## Finding the thickness of a film with (11-20) faces that sets the surface energy of CoPtSeO (R3m)

Target: a surface energy of 0.621 J/m² ± 0.010 J/m² for CoPtSeO (R3m). Setting varied: thickness of a film with (11-20) faces. Method: PBE in VASP 6.6.1. Runs are available only at 4.7, 6.3, 7.9 and 9.4 Å.

The search starts at 7.9 Å, where the value is 0.439 J/m². The value falls short of the target. With a single point the direction is unknown, so the next run is at 9.4 Å, giving 0.436 J/m². The last step went the wrong way, so the next run is on the other side, at 6.3 Å. It gives 0.587 J/m². The step helped but did not suffice. At 4.7 Å, further along, the result is 0.626 J/m². The value falls inside the tolerance, and the search ends here.

The runs described above are summarized below in chronological order.

| thickness (Å) | surface energy (J/m²) |
|---|---|
| 7.9 | 0.439 |
| 9.4 | 0.436 |
| 6.3 | 0.587 |
| 4.7 | 0.626 |